The question here is which uniaxial strain along x sets the pressure of ZnSnAs2 (chalcopyrite) to −1.7 GPa, within 0.1 GPa, and we answer it with PBEsol calculations in the unnamed code. The available settings are +0.75, +1.5, +2.25 and +3 %, and no others.

At +0.75 %, the first run yields −0.5 GPa. So far the result is too high, and stretching a crystal lowers the pressure in it. The search therefore continues with +1.5 % and obtains −0.9 GPa.

A straight line through the two latest results crosses the target near +3.00 %. We therefore calculate at +3 %, the nearest setting, and get −1.7 GPa. This lies within the tolerance of the target, so the search ends.